Which of 10 crystals of space group I4mm has a volume per atom of 42.357 Å³, within 0.800 Å³? We calculate the volume per atom one candidate at a time with PBEsol in the unnamed code. The mean atomic mass of each candidate is already known and listed below.

| candidate | mean atomic mass (u) |
|---|---|
| KBr | 59.5 |
| CeRhSi3 | 65.5 |
| Sn3Se | 108.8 |
| CaSe | 59.5 |
| GaN | 41.9 |
| TiAl3 | 32.2 |
| InP | 72.9 |
| MgS | 28.2 |
| BaTe | 132.5 |
| ZrAgAu | 132.0 |

For crystals of space group I4mm, a larger volume per atom has mostly been found together with a higher mean atomic mass, and the selection relies on this. The first candidate is InP, with a volume per atom of 20.336 Å³. This is too low, so a crystal with a higher mean atomic mass follows: BaTe, with 132.5 u. It gives 41.814 Å³. This is the crystal sought, and the search ends after two runs.